### Which of the films with (11-20) faces has the desired electron affinity?

Which of 12 films with (11-20) faces has an electron affinity of 4.6 eV, within 0.1 eV? The electron affinity is calculated with PBE in Quantum ESPRESSO, one candidate at a time.

The following table gives the band gap for every candidate, taken from earlier calculations.

| candidate | crystal structure | film | band gap (eV) |
|---|---|---|---|
| GaAlAs2(11-20) | – | 10 Å, As at the surface | 0.8 |
| SrCaCu2Sb2(11-20) | P-3m1 | 4.5 Å | 1.0 |
| Sc2SeC(11-20) | P3m1 | 5.7 Å | 0.9 |
| KCaCO3F(11-20) | P-6m2 | 12.9 Å | 4.0 |
| Al3GaPN3(11-20) | P3m1 | 8.2 Å | 1.0 |
| Zn4CdTe2S3(11-20) | R3m | 6.2 Å | 1.9 |
| Zn4CdSeS4(11-20) | R3m | 5.9 Å | 2.2 |
| AlInP2(11-20) | R3m | 16.2 Å | 1.3 |
| Al2In2AsP3(11-20) | – | 8 Å, As at the surface | 1.5 |
| LiTaO3(11-20) | R3c | 5.2 Å | 3.9 |
| LiAlO2(11-20) | R-3m | 7.1 Å | 3.3 |
| AlIn4As3P2(11-20) | R3m | 6.4 Å | 0.6 |

The choice of candidates is guided by a trend seen in earlier results for films with (11-20) faces, in which a larger band gap is mostly accompanied by a smaller electron affinity. For Al3GaPN3(11-20), the first crystal examined, the result is 3.5 eV. The result falls short of the target, and the search turns to a smaller band gap. The choice is AlIn4As3P2(11-20), at 0.6 eV, which yields 4.5 eV. The result identifies this crystal as the one sought, which concludes the search.